This section follows a search among 10 films with (010) faces for an electron affinity of 4.11 eV, within 0.10 eV, in which the candidates are calculated one at a time with rSCAN in GPAW. All structures had first been relaxed with PBEsol, and the present calculations were carried out on these relaxed structures.

Earlier calculations provide the band gap for every candidate, as collected below.

```
candidate	crystal structure	film	band gap (eV)
AlGa3SbAs3(010)	Cm	8.2 Å	1.152
CuAsS(010)	Pnma	5.6 Å	1.075
YGa2InN4(010)	–	12 Å, Y at the surface	0.925
ScGa2InN4(010)	–	12 Å, Sc at the surface	1.291
Al2GaAsP2(010)	Imm2	17.6 Å	1.256
Ga4Sb2AsP(010)	Cm	6.2 Å	0.291
Si3GeC2(010)	Cc	10.1 Å	0.162
In3Sb2As(010)	Imm2	13.5 Å	0.640
GaInN2(010)	–	12 Å, In at the surface	0.840
Al4AsP3(010)	Cm	3.9 Å	2.462
```

Earlier results for films with (010) faces show that those with a larger band gap mostly have a smaller electron affinity. This guides the choice among the candidates. The search starts with GaInN2(010), and the result is 4.52 eV. The value is above the target, and the next candidate is therefore AlGa3SbAs3(010), whose band gap of 1.152 eV is larger. Its result is 4.09 eV. The value lies within the tolerance, so this is the crystal the search was meant to find.